Goal: a volume per atom of 33.49 Å³ ± 0.90 Å³ among 10 crystals that contain lead. Candidates are calculated one by one (PBEsol, the unnamed code). Candidates with their known mean atomic mass:

```
candidate                  mean atomic mass (u)
CrPbO3 (cubic perovskite)                  61.4
MgPb2TeO6 (Fm-3m)                          66.2
CsPbF3 (cubic perovskite)                  79.4
PbO (Cccm)                                111.6
PbTe (zinc blende)                        167.4
PbS2 (R-3m)                                90.4
PbS (Cmcm)                                119.6
Hf2PbC (P6_3/mmc)                         144.0
Pd3PbC (Pm-3m)                            107.7
PbGeO3 (cubic perovskite)                  65.6
```

In earlier results for crystals that contain lead, mean atomic masses and volumes per atom mostly rise together, a higher mean atomic mass going with a larger volume per atom. This guides the choice. The first candidate is CrPbO3, with a volume per atom of 11.21 Å³. The result is too low. Hf2PbC, with the higher mean atomic mass of 144.0 u, follows and gives 17.56 Å³. Too low. Next is PbTe (zinc blende), whose mean atomic mass is higher (167.4 u). Result: 46.76 Å³. No remaining candidate lies in the required mean atomic mass window of 144.0 u to 167.4 u, which follows from the results and the rule that guided the search. The search therefore stops here, after three runs. Closest was PbTe (zinc blende), at 46.76 Å³.